Using MACE at the MACE-MPA-0 level, I search 14 crystals that contain antimony for a shear modulus of 76.14 GPa, with a tolerance of 2.00 GPa, calculating one candidate at a time. The mean nearest-neighbour distance of each candidate is known from earlier calculations and is listed in the table below.

| candidate | structure | mean nearest-neighbour distance (Å) |
|---|---|---|
| Al3SbAsP | Imm2 | 2.4694 |
| AuPd2SnSb | P3m1 | 2.7303 |
| Li2NbSbO6 | R-3 | 2.0046 |
| BaSrCa2Sb2O | Imm2 | 2.8268 |
| Al2InSb2As | Cm | 2.5880 |
| Ta5NbSb2 | P-4m2 | 2.7212 |
| Sc2TiSbO6 | R3 | 2.0431 |
| Na3LiNb2Sb2O12 | R3 | 2.0565 |
| Al2Ga2Sb3P | Amm2 | 2.5288 |
| In5Sb2P3 | Cm | 2.6370 |
| AlIn3SbAsP2 | Cm | 2.5288 |
| GaIn2Sb3 | C222_1 | 2.7496 |
| Sc3Sb2S | P-3m1 | 2.7976 |
| Nb2SbC | P6_3/mmc | 2.4089 |

In earlier results for crystals that contain antimony, candidates with a larger mean nearest-neighbour distance mostly showed a lower shear modulus. I choose the next candidate accordingly.

For the first candidate, GaIn2Sb3, the calculation gives 20.27 GPa. With the result below the target, I move to Na3LiNb2Sb2O12, whose mean nearest-neighbour distance of 2.0565 Å is smaller. The calculation gives 77.20 GPa. I therefore take this crystal as the one I was looking for, since its result meets the target within the tolerance. In total I made two runs.